We want to find the biaxial strain in the (001) plane at which Ga8In2Sb5As5 (Cm) has a volume per atom of 28.37 Å³, give or take 0.08 Å³. The runs use PET-OMat-S in UPET. The settings available for a run are -2, -1, 0, +1 and +2 %, and nothing in between.

To begin, we calculate at 0 %. The result is 28.05 Å³. We know that stretching a crystal usually gives it more volume. With the current value too low, the workflow steps to +2 % and obtains 28.81 Å³. From the last two runs, a linear estimate lands at about +0.8 %. The closest setting we have is +1 %. There the value is 28.42 Å³. The result falls within the tolerance, which completes the search.